**Searching crystals of the Cu3Au type that contain gold for a given transverse speed of sound**

The task is to find, among 10 crystals of the Cu3Au type that contain gold, one whose transverse speed of sound is 1.636 km/s within 0.030 km/s. The transverse speed of sound comes from EAM calculations in LAMMPS 22 Jul 2025, run for one candidate at a time. The volume per atom of each candidate is already known from earlier calculations:

```
candidate  volume per atom (Å³)
Co3Au                     12.61
NiAu3                     15.59
AlAu3                     16.96
AgAu3                     16.80
Ni3Au                     12.37
Cu3Au                     13.18
Fe3Au                     12.93
Au3Pb                     20.07
MgAu3                     17.60
AuPd3                     15.27
```

Among crystals of the Cu3Au type that contain gold, a larger volume per atom has mostly gone with a lower transverse speed of sound in earlier results, so the next candidate is chosen accordingly. First up is Ni3Au. Its transverse speed of sound comes out at 1.992 km/s. To bring the value down, the next candidate has a larger volume per atom: AuPd3 (15.27 Å³). The result is 1.720 km/s. From the last two results, the linear estimate is a volume per atom of about 16.17 Å³. Among those left, NiAu3 is nearest with 15.59 Å³. It gives 1.497 km/s. No hit this time. The computed values point to a volume per atom between 15.27 Å³ and 15.59 Å³ for the crystal we are after, and no remaining candidate sits in that range. AuPd3 came closest with 1.720 km/s.